Finding the biaxial strain in the (100) plane that sets the band gap of In2AsP (P-4m2)

Calculations with PBE+SOC in GPAW are used to locate the biaxial strain in the (100) plane at which the band gap of In2AsP (P-4m2) equals 0.20 eV to within 0.01 eV. Lattice parameters and atomic positions were fixed at the values from an LDA relaxation. Runs are available only at -2, -1, 0 and +2 %.

The search starts at −1 %, where the value is 0.23 eV. The value exceeds the target. With a single point the direction is unknown, so the next run is at −2 %, giving 0.24 eV. A linear estimate from the last two runs puts the target near +2.0 %. The closest setting available is +2 %, and it yields 0.00 eV. The target lies between the results at −1 % and +2 %, so the next run is at 0 %, which gives 0.20 eV. The result matches the target of 0.20 eV within the tolerance, so the search stops after four runs.